This part of the data set asks at which biaxial strain in the (0001) plane the mean nearest-neighbour distance of InSb (wurtzite) reaches 2.7942 Å, within 0.0010 Å. The answer comes from calculations with PBEsol in GPAW. Within this data set, results can only be looked up at -1.5, -1, -0.5 and 0 %.

The first setting tried is −1.5 %, and the result is 2.7869 Å. So far the value is too low. It is known that stretching a crystal usually moves its atoms apart. This points to −0.5 % as the next setting, and the run there gives 2.8025 Å. A linear estimate from the last two runs gives about −1.03 %. The next run is therefore at −1 %, the nearest available setting, and the result is 2.7946 Å. This meets the target of 2.7942 Å within the tolerance. The search took three runs in total.